Among 16 crystals that contain arsenic, is there one whose mean nearest-neighbour distance comes to 2.4073 Å, within 0.0040 Å? The mean nearest-neighbour distance of each candidate is worked out in turn, using GFN1-xTB in tblite.

For every candidate, the mean atomic mass is known in advance:

```
candidate	structure	mean atomic mass (u)
Ga3InAs2P2	Cm	67
GaInAsP	R3m	73
Al2In2AsP3	P3m1	56
Al7As6P	R3m	48
AlGa4SbAs4	Cm	73
AlGa2As3	I-4m2	65
B3AsP2	Cm	28
AlGa3SbAsP2	Pm	62
Ga5SbAs6	Pmm2	77
Al2GaAs2P	I-4m2	51
GaAlAs2	P1	62
Ga5SbAs6	P31m	77
In4AsP3	Cm	78
AlGa2As3	Imm2	65
Al2Ga4As3P3	P3m1	54
Ga3In3AsP5	P3m1	65
```

Among crystals that contain arsenic, a higher mean atomic mass has usually gone hand in hand with a larger mean nearest-neighbour distance. That pattern steers the search. First up is Al2Ga4As3P3: its mean nearest-neighbour distance comes out at 2.4346 Å. To bring the value down, the next choice has a lower mean atomic mass: Al2GaAs2P, at 51 u, giving 2.4160 Å. The last result is too high. Going to a lower mean atomic mass means Al7As6P, with 48 u, and its result is 2.4053 Å. With that result, the search has found its crystal, after three runs.